We seek the biaxial strain in the (10-10) plane at which Ta3AlC2 (P6_3/mmc) has an in-plane stress of 10.870 GPa, within 1.000 GPa. The answer comes from PBE calculations in the unnamed plane-wave code. The available settings are -2.4, -1.2, +1.2 and +2.4 %. No others can be used.

At +1.2 %, the first run yields 5.323 GPa. A value that is too low calls for a change of setting. Since more stretching needs more tensile stress, the change went toward +2.4 %. This gave 10.270 GPa. This is close enough to the target of 10.870 GPa. The search stops here.